Let us find the biaxial strain in the (0001) plane at which AlGaIn2O6 (R3) reaches a minimum direct gap of 3.979 eV, to within 0.020 eV. We try settings one at a time, calculating each with GPAW 26.7.0 at the HSE06@PBE level. Keep in mind that the geometries come from an earlier relaxation with PBEsol. For this exercise, a calculation can be done at -1.2, 0, +1.2 and +2.4 %, but not in between or beyond these values.

At +1.2 %, the first calculation gives 3.809 eV. Too low so far. To see which way the value moves, we make a second run at -1.2 %, which gives 4.021 eV. Now the target is bracketed by -1.2 % and +1.2 %. We pick 0 %, between the two, and get 3.933 eV. No setting meets the target. The neighbouring settings -1.2 % and 0 % give results on either side of 3.979 eV, yet both miss the tolerance. Of the two, -1.2 % comes closest with 4.021 eV. Drawing a straight line between them, we would expect the target at about -0.6 %.